**Finding the pressure that gives ZrHfO4 (R-3m) the wanted lattice parameter c**

Using PBEsol in VASP, I searched for the pressure at which the lattice parameter c of ZrHfO4 (R-3m) equals 17.394 Å, within a tolerance of 0.006 Å. Runs are possible only at the following settings: 0, 1.5, 3, 4.5 and 6 GPa.

The calculation at 0 GPa, the first of the series, gave 17.470 Å. With the result too high, I relied on the fact that pressure usually shortens the lattice parameters. That points towards 1.5 GPa, which gave 17.438 Å. A linear estimate from the last two runs places the target at about 3.6 GPa. I ran the nearest available setting, 3 GPa, and obtained 17.406 Å. The direction was right, though the step was too small. A run further on, at 4.5 GPa, gave 17.375 Å. Neither 3 GPa nor 4.5 GPa gives a result within the tolerance, although these two settings are neighbours and their results lie on either side of 17.394 Å. Of the two, 3 GPa comes closest with 17.406 Å. Interpolating linearly between them would put 17.394 Å at about 3.6 GPa.